### Adjusting the strain along [100] under uniaxial stress to obtain a chosen transverse strain for KLaTi2O6 (Amm2)

To find the strain along [100] under uniaxial stress at which KLaTi2O6 (Amm2) has a transverse strain of -0.312 %, within 0.070 %, a series of PBEsol calculations was run in VASP. Only the settings -2, -1, +1 and +2 % were available for the runs.

A first calculation at -1 % returns 0.331 %. At this point the result is too high. It is known that a crystal that is stretched in one direction usually shrinks across it. This points the search toward +1 %, where the value is -0.326 %. The value is close enough to the target, and the search ends after two runs. An interpolation between the calculated points places the exact value of -0.312 % at about +0.96 %.